The question is which biaxial strain in its plane brings the ionisation energy of SnS2 (single layer) to 7.28 eV, within 0.02 eV. It is answered with HSE06@PBE in GPAW 26.7.0. Structure relaxation was done with r2SCAN prior to the calculations listed here. The data set covers -2.4, -1.2, 0, +1.2 and +2.4 % and no other settings.

First run: at +2.4 %, 7.52 eV. The first result, from an end setting, was too high. Settings on one side are all that is left. We try 0 % next. The result is 7.37 eV. The last two runs give a linear estimate of about -1.4 %. The next run is at -1.2 %, the nearest available setting. It gives 7.27 eV. This is close enough to 7.28 eV. The search is complete.